The question for this entry: at which pressure does the volume per atom of AlCdS2Cl (P2/m) reach 21.68 Å³, within 0.08 Å³? We answer it with r2SCAN+D3(BJ) calculations in GPAW 26.7.0. The setup allows runs at 0, 1.5, 3 and 4.5 GPa and at nothing in between.

Starting point: 0 GPa, which gives 22.36 Å³.

The value so far is too high. Since pressure lowers the volume per atom, the next setting to try is 1.5 GPa, which gives 21.71 Å³. That is within the tolerance, so the search ends here.